For WS2 (R3m) I wanted the share of S replaced by Se at which the lattice parameter c reaches 18.81 Å, within 0.05 Å. I searched for it with rev-vdW-DF2 calculations in VASP. The settings are limited to 0, 16.7, 50, 83.3 and 100 %, so any run has to use one of them.

The first run, at 50 %, gave 19.27 Å. The value is too high, and one run alone does not show the direction. A second run at 100 % gave 19.63 Å. Wrong direction. On the other side, at 16.7 %, I got 18.81 Å. Since this lies within the tolerance, no further runs were needed. The search took three runs in total.